A search among crystals with the zinc-blende structure for a given band gap

This page tracks a search through 11 crystals with the zinc-blende structure for a band gap of 2.369 eV within 0.090 eV, with each candidate calculated separately in GPAW at the MS2 level. Before these calculations, all structures were relaxed with PBE.

Each candidate's mean atomic mass is known in advance, as shown in the following table.

```
candidate  mean atomic mass (u)
GaP                        50.3
AlAs                       51.0
PtSi                      111.6
ZnS                        48.7
GaAs                       72.3
AlSb                       74.4
InP                        72.9
AlP                        29.0
InN                        64.4
AlN                        20.5
GaN                        41.9
```

Earlier results for crystals with the zinc-blende structure show that those with a higher mean atomic mass mostly have a smaller band gap, and this guides which candidate to try next.

The first candidate is GaP, and its band gap comes out as 1.953 eV. Below target. A candidate with a lower mean atomic mass is taken: ZnS, mean atomic mass = 48.7 u, giving 2.366 eV. This crystal meets the tolerance, and the search closes after two runs.